## Solving for biaxial strain in the (0001) plane: the volume per atom of W4Te3Se5 (P3m1)

The task: find the biaxial strain in the (0001) plane at which W4Te3Se5 (P3m1) has a volume per atom of 21.912 Å³, to within 0.050 Å³. We compute with PET-OMat-S+D3(BJ) in UPET 0.3.1. Runs are possible at -1, 0, +1 and +2 %, and at no other setting.

The search begins at +2 %, which gives 22.223 Å³. The current result is too high. We use the fact that stretching a crystal usually gives it more volume and choose +1 % as the next setting. This run gives 21.879 Å³. With this run the target 21.912 Å³ is met within the tolerance. The search is complete after two runs. If we interpolate between the runs, the value reaches exactly 21.912 Å³ at about +1.10 %.